## Cu2SeS (P-6m2): tuning the mean nearest-neighbour distance through the pressure

The target is a mean nearest-neighbour distance of 2.280 Å for Cu2SeS (P-6m2), with a tolerance of 0.004 Å. The setting to be varied is the pressure. All runs use WC in SIESTA 5.4.2. Calculations are available only at the following settings: 0, 3, 6, 9 and 12 GPa.

A first calculation at 0 GPa yields 2.299 Å.

The current value is too high. We recall that pressure usually brings the atoms closer together. This points to 3 GPa as the next setting, and the calculation gives 2.277 Å.

The target of 2.280 Å is thus met. The search required two runs.